### Maximum zone-centre phonon frequency without LO shift of Co3IrSi3Ge (R3) as a function of pressure

Which pressure gives Co3IrSi3Ge (R3) a maximum zone-centre phonon frequency without LO shift of 408.3 cm⁻¹, within 1.0 cm⁻¹? Runs with SevenNet-l3i5 in SevenNet settle it. The search is limited to 0, 2.5, 5, 7.5 and 10 GPa, as runs at other settings are not possible.

First run: 7.5 GPa, result 415.7 cm⁻¹. That is too high, and one run does not show which way to go. A second run at 10 GPa gives 424.4 cm⁻¹.

A linear estimate from the last two runs puts the target near 5.4 GPa. The closest setting, 5 GPa, gives 408.5 cm⁻¹. That result is close enough to 408.3 cm⁻¹. The search stops after three runs.